Sought here is a crystal among 9 films that contain oxygen with an electron affinity of 3.9 eV, within 0.1 eV. Values come from BLYP in SIESTA 5.4.2, one candidate at a time. Relaxation of the structures had been done with r2SCAN ahead of these runs.

Earlier calculations give the band gap of each candidate:

| candidate | crystal structure | film | band gap (eV) |
|---|---|---|---|
| In2O3(010) | Pbcn | 5.5 Å | 0.66 |
| NaNO2(010) | Imm2 | 13.5 Å | 1.92 |
| NaNbO3(11-20) | R3c | 8.2 Å | 2.85 |
| LuVO4(110) | I4_1/amd | 10.0 Å | 2.71 |
| TaInO4(001) | P2/c | 10.3 Å | 2.68 |
| Au2O3(010) | Fdd2 | 6.4 Å | 0.19 |
| TiO2(010) | Pbca | 4.6 Å | 3.36 |
| LaClO(100) | P4/nmm | 12.4 Å | 4.15 |
| Ta2O5(010) | Cmmm | 13.0 Å | 0.90 |

Among films that contain oxygen, earlier results show that a larger band gap mostly goes with a smaller electron affinity, and the choice follows this.

1. The first candidate is In2O3(010), and its electron affinity comes out as 5.3 eV.
2. Above target, so the search moves to a larger band gap: NaNO2(010) at 1.92 eV gives 4.0 eV.

This crystal is the one sought, matching 3.9 eV. The search ends after two runs.